Searching crystals that contain bismuth for a wanted value of minimum direct gap

The exercise asked which of 15 crystals that contain bismuth had a minimum direct gap of 1.144 eV, within 0.100 eV. The minimum direct gap was calculated with HSE06 in VASP 6.6.1, one candidate at a time. The structures used here had first been relaxed with a different method, PBEsol.

For every candidate, the mean atomic mass had been known beforehand. The table below gave it.

```
candidate,mean atomic mass (u)
BaBiBrO2 (I4mm),91.64
Li2NbBiO6 (R-3),41.18
LaSc2BiO6 (R3),53.38
ScBiN2 (C2/m),70.49
NaBiTeSe (P3m1),109.64
Ba2TaBiO6 (Fm-3m),76.06
ScAlBi2O6 (P-6m2),58.59
Mg3BiH3 (Pm-3m),40.70
ZrPbBi2O6 (R32),81.24
BiSbSe3 (R3m),113.53
Al4Bi2SbP (Pmm2),84.83
YPdBi (half-Heusler),134.77
Al5BiSb4 (R3m),83.09
Al4BiSb3 (Cm),85.27
ScAl2BiO6 (R3),40.39
```

Among crystals that contain bismuth, earlier results showed that the minimum direct gap was mostly smaller where the mean atomic mass was higher. The search followed this trend.

The search started with ScAlBi2O6. Its minimum direct gap was 2.739 eV. Since the last result was too high, a candidate with a higher mean atomic mass was taken. For BaBiBrO2 (91.64 u), 3.523 eV was obtained. The rule of thumb failed for BaBiBrO2, whose result moved away from the target. Since mean atomic mass evidently did not settle the matter alone, we carried on. Being too high, the result led to the choice of YPdBi, a crystal with a higher mean atomic mass of 134.77 u, which yielded 0.549 eV. The value lay below the target, so the search moved to a lower mean atomic mass. For BiSbSe3, with 113.53 u, the calculation gave 0.345 eV. Contrary to the rule of thumb, the value for BiSbSe3 lay further from the target, which showed that mean atomic mass alone did not decide the outcome. We continued. Since the value was below the target, the search moved to a lower mean atomic mass with NaBiTeSe, at 109.64 u, which gave 1.197 eV. This crystal met the target within the tolerance, and the search ended after five runs.